Which value of the biaxial strain in the (001) plane gives AlAs (zinc blende) the wanted mean nearest-neighbour distance

This section finds the biaxial strain in the (001) plane that gives AlAs (zinc blende) a mean nearest-neighbour distance of 2.406 Å, within 0.001 Å. All runs used GFN1-xTB as implemented in tblite. Only -2.25, -1.5, -0.75 and 0 % are available as settings for the runs.

Starting at 0 %, we obtain 2.416 Å.

It is known that stretching a crystal usually moves its atoms apart. The result so far was too high, so the next setting was -0.75 %. This gave 2.411 Å.

A straight line through the last two runs points to about -1.50 %. The run at -1.5 %, the nearest setting, gives 2.406 Å.

At -1.5 %, the value of 2.406 Å meets the target of 2.406 Å.